The question is at which biaxial strain in the (111) plane the density of Si4Ge3C (P-43m) reaches 3.680 g/cm³, within 0.008 g/cm³. I answered it with PET-OMat-S calculations in UPET. I can only run it at 0, +1, +2 and +3 %.

The first run, at +2 %, gives 3.742 g/cm³. Right now the value is too high. Since stretching a crystal usually lowers its density, I moved to +3 %. The value there is 3.684 g/cm³. This is close enough to 3.680 g/cm³. The search ends after two runs.